The question is which of these 10 crystals of two elements has a minimum optical phonon frequency of 128.0 cm⁻¹, within 10.0 cm⁻¹. The minimum optical phonon frequency is calculated with r2SCAN in GPAW, one candidate at a time.

The bulk modulus of each candidate is already known from earlier calculations:

| candidate | bulk modulus (GPa) |
|---|---|
| TaGe (P6_3/mmc) | 123.1 |
| VB2 (P6/mmm) | 287.5 |
| AlP (wurtzite) | 90.3 |
| TiH2 (I4/mmm) | 149.7 |
| Si3Ge (P-4m2) | 90.7 |
| OsAs2 (Pnnm) | 181.6 |
| NbB2 (P6/mmm) | 298.0 |
| NbS (NiAs type) | 187.4 |
| Si7Sn (P-43m) | 86.3 |
| Al2Pt (antifluorite) | 140.2 |

Earlier results for crystals of two elements show that those with a higher bulk modulus mostly have a higher minimum optical phonon frequency. That guides the choice of the next candidate. The search begins with Si7Sn, which gives 106.0 cm⁻¹. Since the value falls short, a candidate with a higher bulk modulus comes next. That is AlP (90.3 GPa), which gives 111.5 cm⁻¹. That is too low, so the next pick has a higher bulk modulus: Si3Ge, with 90.7 GPa. It gives 132.2 cm⁻¹. This is close enough to 128.0 cm⁻¹, and the search ends here after three runs.